## Dependence of the mean nearest-neighbour distance of MoSi2 (I4/mmm) on the thickness of a film with (001) faces

The question here is which thickness of a film with (001) faces gives MoSi2 (I4/mmm) a mean nearest-neighbour distance of 2.5572 Å, within 0.0040 Å. It is answered by a series of PBEsol calculations in VASP. Calculations are available only at the settings 3.9, 7.8, 11.7 and 15.7 Å.

A first calculation at 7.8 Å gives a value of 2.5210 Å. A second point is needed, as the value is too low but one run cannot show which way to go. At 11.7 Å, the result is 2.5416 Å. A further step in the same direction is needed, as the target was not yet reached. At 15.7 Å, the result is 2.5563 Å. This meets the target of 2.5572 Å within the tolerance, and the search concludes after three runs.